**Screening crystals that contain antimony for a target elastic constant C13**

This search covers 12 crystals that contain antimony. We seek an elastic constant C13 of 111.1 GPa within 3.0 GPa. Each candidate is calculated in turn with SevenNet-l3i5+D3(BJ) in SevenNet 0.13.0. Earlier calculations provide the following values of mean nearest-neighbour distance.

| candidate | structure | mean nearest-neighbour distance (Å) |
|---|---|---|
| BiSbTeSe2 | R-3m | 2.91 |
| BiSbS3 | R3m | 2.73 |
| BiSb3S6 | R3m | 2.71 |
| Sb2S3 | R-3m | 2.70 |
| K4TaSbO6 | P3 | 2.19 |
| LiNbAgSbO6 | R3 | 2.02 |
| Sb2Te2S | R3m | 2.91 |
| KLiNbSbO6 | R3 | 2.06 |
| CaMg2Sb2 | P-3m1 | 2.91 |
| NaLiNbSbO6 | R3 | 2.01 |
| AlSbTeSe2 | R3m | 2.72 |
| Ga3In2SbAs4 | R3m | 2.54 |

The choice follows a trend from earlier results for crystals that contain antimony: where the mean nearest-neighbour distance is larger, the elastic constant C13 is mostly lower.

First, BiSbTeSe2: the elastic constant C13 is 23.4 GPa. Since the value is too low, we try LiNbAgSbO6. Its mean nearest-neighbour distance of 2.02 Å is smaller. The result is 110.8 GPa. This is the crystal sought. In total, two runs were made.